The question is which of 14 crystals of space group R-3m has a transverse speed of sound of 1.697 km/s, within 0.070 km/s. The transverse speed of sound is calculated with PET-OMat-S in UPET, one candidate after the other. Earlier calculations provide the mean nearest-neighbour distance for all candidates, as listed here.

```
candidate  mean nearest-neighbour distance (Å)
AlNi2Cu2                                 2.485
Rh4PbAs                                  2.486
TiSn3S8                                  2.527
HfNbSi2                                  2.608
Co2NiCu                                  2.479
Fe6CoPt                                  2.445
Ti3Mo2N5                                 2.123
Al2TeS                                   2.724
K4CdAs2                                  3.029
Nb2SiC                                   2.340
In2CN                                    2.375
Ta5W2C7                                  2.209
CoNi2Ru                                  2.506
BaAlAg2                                  2.906
```

The search relies on a rule for crystals of space group R-3m. From earlier results, those with a larger mean nearest-neighbour distance mostly show a lower transverse speed of sound.

The first candidate is AlNi2Cu2. Its transverse speed of sound comes out as 2.731 km/s.

Too high. We pick a candidate with a larger mean nearest-neighbour distance, Al2TeS (2.724 Å). The result is 2.437 km/s.

The result is above the target. Next is K4CdAs2, whose mean nearest-neighbour distance is larger, at 3.029 Å. It gives 1.680 km/s.

This crystal is the match. The search took three runs.